This study searches 15 single layers for an in-plane Young's modulus of 101 N/m within 4 N/m. Each candidate is evaluated in turn with PBEsol as implemented in VASP.

The table below gives the mean nearest-neighbour distance of each candidate, taken from previous calculations.

| candidate | mean nearest-neighbour distance (Å) |
|---|---|
| InSbTeSe2 | 2.8047 |
| PbIBr | 3.0900 |
| Cs2Se | 3.4707 |
| GaAuTeSe | 2.5170 |
| Ta2SiS2 | 2.4956 |
| NbTe2 | 2.7861 |
| ReTeSe | 2.5454 |
| Al6Te3Se2S | 2.5062 |
| LiBrO4 | 1.7033 |
| ZnAl2O4 | 1.7960 |
| InBiPF | 2.5273 |
| AgSbBr4 | 2.7940 |
| NbMoTe4 | 2.7276 |
| SnC | 2.0566 |
| GeSnSe2S2 | 2.4967 |

Earlier results for single layers indicate that those with a larger mean nearest-neighbour distance mostly have a lower in-plane Young's modulus, and this trend guides the choice of candidates.

NbTe2 is calculated first and gives 41 N/m.

The result is below the target, so SnC, with a smaller mean nearest-neighbour distance of 2.0566 Å, is calculated next and gives 99 N/m.

The target is reproduced within the tolerance, and this crystal is accordingly selected.